### Matching a target formation energy within crystals of space group Cmcm

We are looking for a crystal among 13 crystals of space group Cmcm with a formation energy of −1.7752 eV/atom, give or take 0.0700 eV/atom. Each candidate is calculated in turn with PBE in VASP. From previous calculations, we already know the mean nearest-neighbour distance of every candidate. They are listed below.

\begin{tabular}{lr}
\hline
candidate & mean nearest-neighbour distance (Å) \\
\hline
SrRuO3 & 2.116 \\
VAsO4 & 1.764 \\
CdSO4 & 1.620 \\
NiB & 1.948 \\
SrSi & 2.877 \\
NaCoF3 & 2.109 \\
Hf2Ag & 3.014 \\
CaFeSO & 2.205 \\
FePO4 & 1.610 \\
CoPtRuSi6 & 2.394 \\
Na2ZnGe & 2.799 \\
Zn2InN & 2.274 \\
TlPbI3 & 3.309 \\
\hline
\end{tabular}

The choice is guided by a trend seen in earlier results for crystals of space group Cmcm: the ones with a larger mean nearest-neighbour distance mostly have a higher formation energy. Our first calculation is for NiB. The result is −0.2432 eV/atom. To bring the value down, we choose a crystal with a smaller mean nearest-neighbour distance, namely CdSO4 (1.620 Å). The result is −1.3743 eV/atom. The result is above the target, so we move to a smaller mean nearest-neighbour distance and try FePO4, at 1.610 Å. It gives −1.7829 eV/atom. This crystal meets the target of −1.7752 eV/atom within the tolerance, and the search ends.